The question here is which of 13 crystals of space group P4/nmm has a shear modulus of 36.8 GPa, within 4.0 GPa. The shear modulus is calculated for one candidate at a time with MACE-MPA-0 in MACE 0.3.16. From earlier calculations, the mean nearest-neighbour distance is available for every candidate. These values appear in the table that follows.

| candidate | mean nearest-neighbour distance (Å) |
|---|---|
| NbAu | 2.87 |
| BaSrScNbO6 | 2.18 |
| CoRh | 2.54 |
| TlAgTe | 3.11 |
| LaMgBiSb | 3.15 |
| La4BiSbO4 | 2.63 |
| CoAg | 2.58 |
| Ta2Ni3 | 2.60 |
| AlAuTeSe | 2.64 |
| Al4CoNi | 2.45 |
| CdCoAs | 2.54 |
| NbMoC | 2.11 |
| LaAgBiSb | 3.10 |

Earlier results for crystals of space group P4/nmm show that those with a larger mean nearest-neighbour distance mostly have a lower shear modulus. This guides the choice among the candidates.

1. A first calculation for NbMoC yields 130.3 GPa.
2. Too high a result points to a larger mean nearest-neighbour distance, and NbAu, at 2.87 Å, is calculated next, yielding 35.2 GPa.

The tolerance is satisfied, which identifies this crystal as the one the search was looking for.